# The surface energy of films with (11-20) faces that contain sodium and the search for a given value

Which of 12 films with (11-20) faces that contain sodium has a surface energy of 0.22 J/m², within 0.02 J/m²? To find out, I calculated the surface energy of the candidates one at a time with PBE in VASP.

Earlier calculations provide the mean nearest-neighbour distance for all of the candidates, which I list here.

```
candidate	crystal structure	film	mean nearest-neighbour distance (Å)
NaCrSe2(11-20)	R-3m	7.6 Å	2.5751
K4NaCl5(11-20)	R-3m	4.4 Å	2.8984
BaNa9(11-20)	P-6m2	7.8 Å	3.6327
NaBiF4(11-20)	R-3m	6.2 Å	2.2888
NaCaLaI6(11-20)	P312	15.9 Å	3.1120
NaCuAs(11-20)	P6_3/mmc	4.1 Å	2.5109
NaSbSeS(11-20)	R3m	10.2 Å	2.6259
NaYbS2(11-20)	R-3m	3.9 Å	2.5886
CsNaCl2(11-20)	R-3m	6.7 Å	2.9444
NaS(11-20)	P6_3/mmc	4.5 Å	2.4402
NaCoO2(11-20)	R-3m	7.3 Å	1.9957
NaYF4(11-20)	R-3m	5.9 Å	2.2013
```

In earlier results for films with (11-20) faces that contain sodium, the mean nearest-neighbour distances and surface energies mostly move in opposite directions, a larger mean nearest-neighbour distance going with a lower surface energy. I used this when choosing among the candidates. Starting with NaCrSe2(11-20), I obtained a surface energy of 0.61 J/m². The result being too high, the next candidate was NaCaLaI6(11-20), which has a larger mean nearest-neighbour distance (3.1120 Å). It gave 0.15 J/m². The last two results, taken on a straight line, point to a mean nearest-neighbour distance of about 3.0303 Å. With 2.9444 Å, CsNaCl2(11-20) comes nearest of the remaining candidates, and its result was 0.16 J/m². To bring the value up, the next crystal needed a smaller mean nearest-neighbour distance. I took K4NaCl5(11-20), with 2.8984 Å, and the result was 0.21 J/m². This is the crystal I was looking for, so the search ends here.